Our task is to locate the pressure that brings the lattice parameter c of LaNbO4 (I4_1/a) to 11.3396 Å, within 0.0200 Å, by means of PBE calculations in the unnamed plane-wave code. Calculations are available only at the following settings: 0, 3, 6 and 9 GPa.

We begin at 0 GPa, which yields 11.7397 Å. Because pressure usually shortens the lattice parameters, a result that is too high tells us on which side of the current setting to look. The next run uses 6 GPa and yields 11.4559 Å. Drawing a straight line through the two most recent points, we expect the target at roughly 8.5 GPa. The closest setting we can use is 9 GPa. It gives 11.3268 Å. This lies within the tolerance of the target, and the search ends here after three runs.

For reference, the table below lists every run described above, in the order in which it was made.

```
pressure (GPa),c (Å)
0,11.7397
6,11.4559
9,11.3268
```